A survey of films with (010) faces that contain tungsten for a chosen surface energy

The aim is to identify one of 15 films with (010) faces that contain tungsten with a surface energy of 2.7 J/m², accurate to 0.1 J/m², and PBE calculations in CP2K are carried out candidate by candidate.

The mean nearest-neighbour distance of each candidate is known from earlier calculations and is listed in the following table.

```
candidate       crystal structure    film  mean nearest-neighbour distance (Å)
TaAgW3(010)                    Cm   4.6 Å                                 2.64
WMoSi2Ge2(010)               Amm2   7.0 Å                                 2.55
TaW(010)                     Cmmm   9.2 Å                                 2.74
TiWO4(010)                   Cmmm  13.7 Å                                 1.95
NbW2(010)                    Fmmm   6.8 Å                                 2.74
NbWSi4(010)                P2_1/m   4.6 Å                                 2.55
W2Si3Ge(010)                 Amm2   6.9 Å                                 2.54
TaWO4(010)                   Cmmm  10.6 Å                                 1.97
WMoO4(010)                   Cmmm  14.0 Å                                 1.96
CoWP(010)                    Pnma   3.8 Å                                 2.30
TaWSi4(010)                  Cmmm  11.9 Å                                 2.58
WMo(010)                     Cmmm   4.5 Å                                 2.58
TiIr2WO8(010)                Immm   9.7 Å                                 1.93
NbWO4(010)                   Cmmm  14.1 Å                                 1.97
WMo2(010)                    Fmmm   9.0 Å                                 2.68
```

The choice of candidates was guided by earlier results for films with (010) faces that contain tungsten, in which a larger mean nearest-neighbour distance is mostly accompanied by a higher surface energy.

TiIr2WO8(010) is taken as the first candidate and yields 1.4 J/m².

Because the last value is too low, WMoSi2Ge2(010) is chosen next for its larger mean nearest-neighbour distance of 2.55 Å, yielding 1.9 J/m².

The value lies below the target, which points to a candidate whose mean nearest-neighbour distance is larger. For TaW(010), with 2.74 Å, the result is 2.8 J/m².

As this result meets the target within the tolerance, this crystal is the one being looked for, and the search was complete after three runs.